## The mean nearest-neighbour distance of LaN (rock salt) as a function of share of N replaced by P: work so far

For LaN (rock salt), the task is to tune the share of N replaced by P until the mean nearest-neighbour distance is 2.823 Å, within 0.020 Å. Each setting is calculated with PBE in VASP 6.6.1. The setup allows runs at 0, 25, 50, 75 and 100 % only, and nothing in between.

A first run at 50 % yields 2.862 Å. That is too high, and one run does not tell us which way to go, so we made a second run at 100 %. It gives 3.025 Å. The direction was wrong. On the other side, at 25 %, the result is 2.767 Å. The target of 2.823 Å lies between the results for 25 % and 50 %, which are neighbouring settings, but neither result falls within the tolerance. The closest is 50 %, at 2.862 Å. A straight line between the two results reaches the target at about 40 %.